## Adjustment of thickness of a film with (11-20) faces to meet a band gap specification for Zn2SeS (P3m1)

Question: at which thickness of a film with (11-20) faces does the band gap of Zn2SeS (P3m1) reach 2.338 eV, within 0.040 eV? Calculations with PBE in GPAW are used to answer it. Runs are available only at 3.9, 5.9, 7.9 and 9.9 Å.

A first calculation at 9.9 Å returns 2.134 eV. Too low at the extreme setting means every candidate left lies on one side of it. The next run uses 7.9 Å and returns 2.335 eV. This lies within tolerance of the target of 2.338 eV, and the search ends after two runs.